Finding the biaxial strain in the (0001) plane that gives Hf2SeS3 (P3m1) a desired band gap

Suppose we need the band gap of Hf2SeS3 (P3m1) to be 0.362 eV, within 0.030 eV. Calculations with PBE in CP2K 2026.2 tell us which biaxial strain in the (0001) plane achieves this. These calculations start from structures previously relaxed with PBE+D3(BJ). Calculations are available only at the following settings: -1.5, 0, +1.5 and +3 %.

The search opens with a run at 0 %, which gives 0.587 eV.

Being above the target, this result calls for a second run to find the trend. At +1.5 % we obtain 0.808 eV.

Drawing a straight line through the two most recent results, the target lies at roughly -1.5 %. At the nearest setting, -1.5 %, the result is 0.343 eV.

Since this agrees with 0.362 eV within the tolerance, the search is complete after three runs.